The task: find the biaxial strain in the (0001) plane at which GaBP2 (R3m) has a minimum direct gap of 0.96 eV, give or take 0.01 eV. Each trial is a WC calculation run in FLEUR. Keep in mind that the geometries come from an earlier relaxation with PBE. The available settings are limited to -1, 0, +1 and +2 %.

As a starting point we take 0 %, which gives 1.13 eV. That is too high. From one run we cannot tell which way to go, so we try +2 % next. It gives 0.96 eV. We are within the tolerance now, and the search stops.